Among 9 crystals that contain nitrogen, the one with a band gap of 0.623 eV, within 0.070 eV, is sought. The band gap is calculated with SCAN in VASP for one candidate at a time. These calculations were performed on structures that had already been relaxed at the PBEsol level.

The following table gives the known mean atomic mass of every candidate.

```
candidate	mean atomic mass (u)
TiTaCN (R3m)	64
YHfN2 (P4/mmm)	74
TaWCN (P3m1)	98
Lu3InN4 (P4/mmm)	87
Sc3Ga4InN8 (P1)	40
GaIn4Sb3N2 (Imm2)	92
RbTiCuN2 (P-4m2)	45
Mg2SiSnN4 (I-42m)	31
HfTiNbN3 (Imm2)	60
```

Candidates are selected using a trend found in earlier results for crystals that contain nitrogen: those with a higher mean atomic mass mostly have a smaller band gap. The first candidate is YHfN2, for which a band gap of 0.000 eV is obtained. A lower mean atomic mass is sought in the next candidate because the last result lies below the target. This leads to TiTaCN, with 64 u, which gives 0.000 eV. The last result falls short of the target. A candidate with a lower mean atomic mass is therefore calculated: RbTiCuN2 (45 u), which yields 1.054 eV. From the last two results, a linear estimate points to a mean atomic mass of roughly 53 u. Among those left, HfTiNbN3 is closest with 60 u. It returns 0.000 eV. The search was ended at this stage. According to the guiding rule and the values computed so far, a mean atomic mass between 45 u and 60 u would be required. None of the untried candidates has a mean atomic mass in that range. The closest value, 1.054 eV, was obtained for RbTiCuN2.